This search asks which biaxial strain in the (0001) plane gives NiPdO2 (R-3m) a volume per atom of 10.40 Å³, to within 0.01 Å³. Each step is a PBEsol calculation in the unnamed code. We can compute the crystal only at -1, -0.5, 0, +0.5 and +1 %.

Starting at +0.5 %, we get 10.51 Å³.

So far the result is too high, and physics points the way: stretching a crystal usually gives it more volume. The search therefore tries −0.5 % and obtains 10.36 Å³.

Drawing a straight line through the two latest points puts the target near −0.23 %. At 0 %, the nearest setting we can use, the value is 10.43 Å³.

The target of 10.40 Å³ lies between the results for −0.5 % and 0 %, two neighbouring settings, yet neither result falls within the tolerance. The closer one is 0 %, with 10.43 Å³. A straight line between the two results reaches the target at about −0.21 %.

For reference, the table gathers all of these runs in the order they happened.

| strain (%) | volume per atom (Å³) |
|---|---|
| 0.5 | 10.51 |
| −0.5 | 10.36 |
| 0 | 10.43 |